Candidate selection for a required maximum atomic spin moment among crystals that contain cobalt

This memo sets out a search among 9 crystals that contain cobalt for a maximum atomic spin moment of 1.74 μB within 0.05 μB, calculating one candidate at a time with PBE+rVV10L in VASP 6.6.1.

For each candidate, the mean nearest-neighbour distance from previous calculations is tabulated below.

<table>
<tr><th>candidate</th><th>structure</th><th>mean nearest-neighbour distance (Å)</th></tr>
<tr><td>Co6NiPt</td><td>P4/mmm</td><td>2.4861</td></tr>
<tr><td>TaCoNiRu</td><td>F-43m</td><td>2.5989</td></tr>
<tr><td>FeCo</td><td>CsCl type</td><td>2.4523</td></tr>
<tr><td>TiCoNiRu</td><td>F-43m</td><td>2.5542</td></tr>
<tr><td>CoNiCuRu</td><td>F-43m</td><td>2.5074</td></tr>
<tr><td>HfCoNiRu</td><td>F-43m</td><td>2.6354</td></tr>
<tr><td>Mn2FeCo</td><td>P4/mmm</td><td>2.4374</td></tr>
<tr><td>CoRu3</td><td>Imm2</td><td>2.5787</td></tr>
<tr><td>MnCo</td><td>P4/mmm</td><td>2.4631</td></tr>
</table>

Past results for crystals that contain cobalt suggest that a larger mean nearest-neighbour distance mostly means a smaller maximum atomic spin moment, and this is used to guide the search.

The first candidate is CoRu3, with a maximum atomic spin moment of 0.66 μB. Next comes MnCo, chosen for its smaller mean nearest-neighbour distance of 2.4631 Å because the last result was too low, and it yields 1.78 μB. This crystal meets the requirement, and no further candidates need checking.